The task here is to find the pressure that brings the lattice parameter c of La2ScFeO6 (P4/mmm) to 7.59 Å, with a tolerance of 0.01 Å. The answer comes from calculations with PBE using the unnamed code. Calculations are available only at the following settings: 0, 5, 10 and 20 GPa.

A first run at 0 GPa yields 7.84 Å.
The value so far is too high. Since pressure usually shortens the lattice parameters, the next setting should lie on the side this indicates, so we try 5 GPa. It gives 7.76 Å.
If we draw a straight line through the last two results, it meets the target near 15.6 GPa. We run at 20 GPa, the closest setting available, and obtain 7.59 Å.
The result lies within the tolerance, so no further runs are needed.